## Tuning the density of Rh5B4 (P6_3/mmc) through the biaxial strain in the (10-10) plane

At which biaxial strain in the (10-10) plane does the density of Rh5B4 (P6_3/mmc) reach 9.357 g/cm³, within 0.010 g/cm³? Calculations with PET-MAD-S 1.6 in UPET should answer this. Calculations can be done at -1.2, 0, +1.2 and +2.4 % and at no other setting.

The search begins at 0 %, with a result of 9.564 g/cm³. The value so far is too high. Since stretching a crystal usually lowers its density, the next setting to try is +1.2 %. It gives 9.464 g/cm³. The linear estimate from the last two runs is about +2.5 %. The closest available setting is +2.4 %, and it gives 9.360 g/cm³. So the setting is +2.4 %, giving 9.360 g/cm³ against a target of 9.357 g/cm³. In total the search took three runs.